Tuning the mean nearest-neighbour distance of InN (wurtzite) by biaxial strain in the (0001) plane

The aim was to find the biaxial strain in the (0001) plane at which InN (wurtzite) attained a mean nearest-neighbour distance of 2.202 Å within 0.002 Å. Calculations were performed with TPSS in VASP 6.6.1. Only the settings -1.2, 0, +1.2 and +2.4 % were available for the calculations.

We started at 0 % and obtained 2.181 Å. It is known that stretching a crystal usually moves its atoms apart. As the current value was too low, +1.2 % was tried next and yielded 2.193 Å. A linear estimate from the last two runs placed the target near +2.1 %. The run at +2.4 %, the closest available setting, yielded 2.201 Å. The result was accordingly accepted as matching the target of 2.202 Å, and the search was stopped.